**Finding a crystal with a set net spin moment per atom among crystals that contain vanadium**

The task is to find which of 13 crystals that contain vanadium has a net spin moment per atom of 0.222 μB, within 0.006 μB. The net spin moment per atom is calculated for one candidate at a time, with LAK in VASP. The crystal structures had been relaxed with PBE+D3(BJ) before these calculations. For each candidate, the density of states near the Fermi level is already known from previous calculations. The table collects these values.

\begin{tabular}{lr}
\hline
candidate & DOS within 0.2 eV of the Fermi level (states/eV per atom) \\
\hline
VBi2SbI2 (P-6m2) & 0.49 \\
VMo2Se3S3 (P3m1) & 0.12 \\
VWSe4 (P-6m2) & 0.09 \\
TiVS4 (P-3m1) & 0.20 \\
ScVTe2Se2 (P-6m2) & 0.42 \\
VMoSe2S2 (P3m1) & 0.13 \\
VBiSe4 (P-6m2) & 0.42 \\
VMoS4 (P-6m2) & 0.12 \\
TaVS4 (P-6m2) & 0.37 \\
VPtSe4 (P2/m) & 0.46 \\
VPtS4 (P2/m) & 0.40 \\
VPtTe4 (P2/m) & 0.39 \\
VSbAs2I2 (P-6m2) & 0.51 \\
\hline
\end{tabular}

For crystals that contain vanadium, earlier results link density of states near the Fermi level and net spin moment per atom. A higher value of one mostly comes with a higher value of the other. The choice of candidates follows this.

The first candidate is VBi2SbI2. Its net spin moment per atom comes out as 0.523 μB. Too high a value calls for a lower density of states near the Fermi level. The next candidate is VWSe4, at 0.09 states/eV per atom. The result is 0.164 μB. The straight line through the last two results points to a density of states near the Fermi level of about 0.15 states/eV per atom. The next candidate is VMoSe2S2, at 0.13 states/eV per atom. Its value is 0.162 μB. Contrary to the rule of thumb, VMoSe2S2 moved the result away from the target. Other factors besides the density of states near the Fermi level play a part. The search goes on from here. Since the value is too low, the search moves to a higher density of states near the Fermi level. The next candidate is TiVS4, with 0.20 states/eV per atom. It gives 0.162 μB. This is below the target. The next crystal is TaVS4, whose density of states near the Fermi level of 0.37 states/eV per atom is higher. It gives 0.158 μB. The value for TaVS4 moved away from the target. This shows that the density of states near the Fermi level is only part of the picture. The search proceeds. Result too low. Next candidate VPtSe4, density of states near the Fermi level 0.46 states/eV per atom, higher than before. Result 0.224 μB. The result matches the target of 0.222 μB within the tolerance. The search ends with this crystal.